Adjusting the strain along [001] under uniaxial stress to obtain a given minimum optical phonon frequency in LuVO4 (I4_1/amd)

This section describes how I searched for the strain along [001] under uniaxial stress at which the minimum optical phonon frequency of LuVO4 (I4_1/amd) equals 87.2 cm⁻¹ within 1.0 cm⁻¹, with calculations at the PET-OMat-S level in UPET. Only 0, +1.5, +3 and +4.5 % can be used as settings.

I started at 0 %, which gives 97.9 cm⁻¹.

First run: an extreme setting, and the value is too high. There is nothing further out in that direction, so the search moves the other way. +3 % gives 87.5 cm⁻¹.

This falls within the tolerance, which ends the search after two runs.